Calculations with rigid-ion Morse in LAMMPS 22 Jul 2025, one candidate at a time, are used to find which of 9 crystals that contain oxygen has a Debye temperature of 458.6 K, allowing 10.0 K.

What earlier calculations tell us about the volume per atom of the candidates is summarised in this table.

| candidate | structure | volume per atom (Å³) |
|---|---|---|
| BaSrGe2O6 | P4/mmm | 11.617 |
| MgZnO2 | P4/nmm | 9.290 |
| Mg2Si2GeO8 | C2/m | 10.457 |
| CaZn3O4 | P-43m | 13.121 |
| CoO | rock salt | 9.548 |
| MgZnO2 | R-3m | 9.286 |
| Li4SiO4 | Cmcm | 9.231 |
| SnO2 | I4_1/amd | 13.226 |
| SrCaO2 | Pnma | 15.927 |

The choice is guided by a trend seen in earlier results for crystals that contain oxygen: those with a larger volume per atom mostly have a lower Debye temperature.

The search starts with BaSrGe2O6, which gives 569.9 K. Since the value is above the target, the search moves to a crystal with a larger volume per atom, namely SnO2 (13.226 Å³), which gives 459.9 K. This result is close enough to the target of 458.6 K, which makes this crystal the one sought.